Matching a target band gap across crystals of space group Pnma that contain nitrogen

Among 11 crystals of space group Pnma that contain nitrogen, we look for one with a band gap of 4.254 eV within 0.200 eV. PBEsol calculations in VASP handle one candidate after the other. Earlier calculations give the volume per atom of each candidate, listed below.

<table>
<tr><th>candidate</th><th>volume per atom (Å³)</th></tr>
<tr><td>MnCoN</td><td>8.742</td></tr>
<tr><td>Mg3AsN</td><td>14.886</td></tr>
<tr><td>Zr2N2O</td><td>11.069</td></tr>
<tr><td>MgAgN</td><td>12.911</td></tr>
<tr><td>Pb3AsN</td><td>23.435</td></tr>
<tr><td>CsCSN</td><td>25.609</td></tr>
<tr><td>CaLiN</td><td>13.961</td></tr>
<tr><td>CsCNO</td><td>23.458</td></tr>
<tr><td>Ta2N3</td><td>9.839</td></tr>
<tr><td>Ca3AsN</td><td>20.939</td></tr>
<tr><td>Sr3AsN</td><td>25.791</td></tr>
</table>

Among crystals of space group Pnma that contain nitrogen, a larger volume per atom mostly goes with a larger band gap, according to earlier results. The search uses this to pick candidates. First, we calculate MnCoN and obtain 0.000 eV. To raise the value, the next candidate is CsCSN, with a larger volume per atom of 25.609 Å³. It gives 4.199 eV. The answer is CsCSN, which gives 4.199 eV and so meets the target.